For Si2GeSn (P3m1), runs with PET-MAD-S 1.6 in UPET 0.3.1 search for the strain along [11-20] under uniaxial stress that brings the uniaxial stress to 0.7 GPa, within 0.2 GPa. Sampling is restricted to -1.6, -0.8, +0.8 and +1.6 %, with nothing in between.

At -1.6 %, the first run gives -1.7 GPa.

So far the result is too low. Because more stretching needs more tensile stress, the search turns to +0.8 %. The run there gives 0.7 GPa. The target of 0.7 GPa is met within the tolerance, and the search is complete after two runs.